# Determination of the biaxial strain in the (001) plane at which LaPd3 (Cu3Au type) attains a prescribed maximum zone-centre phonon frequency without LO shift

For LaPd3 (Cu3Au type), the biaxial strain in the (001) plane is sought at which the maximum zone-centre phonon frequency without LO shift amounts to 180 cm⁻¹, with a tolerance of 1 cm⁻¹. Calculations with PBEsol in the unnamed code serve to find it. The settings open to calculation are restricted to -3.6, -2.4, -1.2 and 0 %.

A value of 160 cm⁻¹ results from the first run, at 0 %. The first run was made at the outermost setting available, and the value it gave lies below the target. Only settings on one side therefore remain, and the next run is made at −2.4 %, which gives 172 cm⁻¹.

A straight line through the last two runs reaches the target at about −4.0 %. The nearest available setting is −3.6 %, which gives 180 cm⁻¹. With this result the target of 180 cm⁻¹ is reached within the tolerance, and the search is ended.